### Dependence of the uniaxial stress of SiC (P6_3mc) on strain along [1-100] under uniaxial stress

The question addressed here is at which strain along [1-100] under uniaxial stress the uniaxial stress of SiC (P6_3mc) reaches -4.3 GPa, within 0.5 GPa. It is answered by PBE calculations in VASP 6.6.1. The available runs are restricted to -1, -0.5, +0.5 and +1 %, and no intermediate settings can be computed.

Starting at -0.5 %, the calculation returns -2.3 GPa. The current value is too high. It is known that more stretching needs more tensile stress. The search therefore moves to -1 %, which yields -4.6 GPa. The result is within the tolerance, so the search is complete after two runs. Interpolation between the runs places the setting for exactly -4.3 GPa at about -0.935 %.